# Search over biaxial strain in the (0001) plane for a given density of Ti2W3CN4 (P3m1)

For Ti2W3CN4 (P3m1), the density depends on the biaxial strain in the (0001) plane. Runs with PBEsol in VASP 6.6.1 find the biaxial strain in the (0001) plane that gives 12.098 g/cm³, within 0.010 g/cm³. Only the settings -1.5, -1, -0.5 and 0 % can be computed.

First run at 0 %. Result: 11.999 g/cm³. The value so far is too low. Since stretching a crystal usually lowers its density, the next setting is -1 %. It gives 12.196 g/cm³. From the last two runs, a straight line puts the target at about -0.50 %. At -0.5 %, the closest setting, the run gives 12.098 g/cm³. This is close enough. The search stops.